At which strain along [001] under uniaxial stress does the uniaxial stress of ZnS (zinc blende) reach 1.164 GPa, within 0.200 GPa? Calculations with Stillinger-Weber in LAMMPS answer this. Only the settings -3, -1.5, +1.5 and +3 % are available for runs.

The first run, at +3 %, gives 1.551 GPa. The current result is too high. Because more stretching needs more tensile stress, the search turned to -1.5 %, which gave -0.808 GPa. The runs at -1.5 % and +3 % bracket the target. So we try +1.5 %, which lies between them. The result is 0.781 GPa. Two neighbouring settings, +1.5 % and +3 %, bracket the target of 1.164 GPa. Their results both fall outside the tolerance. No other settings lie between them. The best is +1.5 %, with 0.781 GPa. Interpolating in a straight line gives about +2.2 %.